## Strain along [110] under uniaxial stress as a handle on the mean nearest-neighbour distance of Pt (fcc)

We look for the strain along [110] under uniaxial stress that gives Pt (fcc) a mean nearest-neighbour distance of 2.764 Å, within 0.003 Å, using PW91 calculations in GPAW. The settings that can be run are -2.4, -1.6, -0.8 and 0 %, and nothing in between.

The search begins at 0 %, which gives 2.810 Å. So far the result is too high, and it is known that stretching a crystal usually moves its atoms apart. The search therefore continues with -0.8 % and obtains 2.788 Å.

Drawing a straight line through the last two results gives an estimate of about -1.67 %. We run at -1.6 %, the nearest available setting, and get 2.765 Å. This result lies within the tolerance, and the search ends here.